At which biaxial strain in the (0001) plane does the density of Zn4SeS3 (P3m1) reach 4.484 g/cm³, within 0.009 g/cm³? We answer this with Stillinger-Weber calculations in LAMMPS. Only the settings -2, -1, 0, +1 and +2 % are available for runs.

At 0 %, the calculation gives 4.400 g/cm³.

Stretching a crystal usually lowers its density. With the value so far too low, the search continues at -2 %, which yields 4.490 g/cm³.

That is close enough to the target of 4.484 g/cm³, and no further runs are needed.